Target: a density of 6.334 g/cm³ for Ba2ZrTiO6 (P4/mmm), within 0.020 g/cm³. Calculations with CHGNet 0.3.0 in the chgnet package search over pressure. Runs can be made at 0, 3, 6 and 12 GPa and at no other settings.

At 0 GPa, the result is 5.917 g/cm³. The value so far is too low. Since pressure raises the density, the next run uses 3 GPa, which gives 6.035 g/cm³. The last two runs, joined by a straight line, point to about 10.6 GPa. 12 GPa is the closest available and gives 6.334 g/cm³. The result lies within tolerance, and the search is complete after three runs.